### Finding the strain along [001] under uniaxial stress that gives WMo3 (Pmma) a set mean nearest-neighbour distance

The strain along [001] under uniaxial stress is sought at which the mean nearest-neighbour distance of WMo3 (Pmma) comes to 2.715 Å (tolerance 0.001 Å). Method: EAM in LAMMPS. Runs are possible only at 0, +1.2, +2.4 and +3.6 %.

The first run, at 0 %, gives 2.729 Å. With the extreme setting the value is too high, which leaves settings on one side only. +1.2 % comes next and gives 2.726 Å. Right direction, not far enough, so +3.6 % is next: 2.707 Å. A straight line through the last two runs reaches the target near +2.6 %. The nearest available setting, +2.4 %, gives 2.716 Å. This is within the tolerance of the target, so the search ends.